# The density of states near the Fermi level of crystals of space group R32 and a search for a target value

We have 12 crystals of space group R32 to choose from. We want one with a density of states near the Fermi level of 0.366 states/eV per atom, give or take 0.010 states/eV per atom. Each candidate is calculated in turn with r2SCAN in VASP 6.6.1. The crystal structures were relaxed beforehand with a different method, PBE.

For each candidate we already know the mean atomic mass. The table lists it.

```
candidate  mean atomic mass (u)
FeNiO3                       33
SrSc2NbO6                    37
Mg5Au                        53
SrLaSn2O6                    56
CrFeO3                       31
HfTi2PbO6                    58
Li5Sb                        26
Mo3PC2                       57
Ti2NbPbO6                    49
LaFe2SbO6                    47
LaTiAl2O6                    34
CaSc2NbO6                    32
```

Among crystals of space group R32, a higher mean atomic mass mostly goes with a lower density of states near the Fermi level, according to earlier results. That helps us pick the next candidate. Our first calculation is for LaTiAl2O6. It gives 0.284 states/eV per atom. Too low. The next candidate should have a lower mean atomic mass. We choose Li5Sb, whose mean atomic mass is 26 u, and get 0.361 states/eV per atom. It meets the target within the tolerance. We have found our crystal.